This section finds, by PBEsol calculations in the unnamed code, the uniaxial strain along x at which the volume per atom of ZnO (wurtzite) comes within 0.02 Å³ of 11.92 Å³. Calculations are available only at 0, +0.6, +1.2, +2.4 and +3 %.

Run 1: 0 %, result 11.78 Å³.

The result is too low. The next setting, +0.6 %, was taken on the side indicated by the fact that stretching a crystal usually gives it more volume. It gave 11.85 Å³.

A straight line through the last two results puts the target near +1.20 %. At +1.2 %, the nearest setting available, the value is 11.92 Å³.

This meets the target within the tolerance. No further runs were made.